Question: at which strain along [100] under uniaxial stress does Mn2Ni5Pt (Pmmm) reach a density of 10.827 g/cm³, to within 0.005 g/cm³? The answer comes from PBEsol calculations run in Quantum ESPRESSO. Runs exist for -1, 0, +1 and +2 % and for no other settings.

At 0 %, the first result is 10.861 g/cm³. The value so far is too high. Since stretching a crystal usually lowers its density, the next setting to try is +1 %, which gives 10.827 g/cm³. It is within the tolerance, so the search is done after two runs.